We sought the strain along [001] under uniaxial stress at which the minimum direct gap of Hf3N2O3 (Cmcm) reaches 3.47 eV, within 0.01 eV, using PBEsol calculations in Quantum ESPRESSO. Each structure had been relaxed with r2SCAN before the present calculations. Only the settings 0, +0.75, +1.5 and +2.25 % are accessible in the present set of runs.

Starting from 0 %, we obtain 3.50 eV.

+0.75 % was tried next, because the first run, made at the end of the range of settings, gave a value that was too high and left candidates on one side only. It gave 3.47 eV. Since this result is within the tolerance, no further runs were needed. In total, the search took two runs.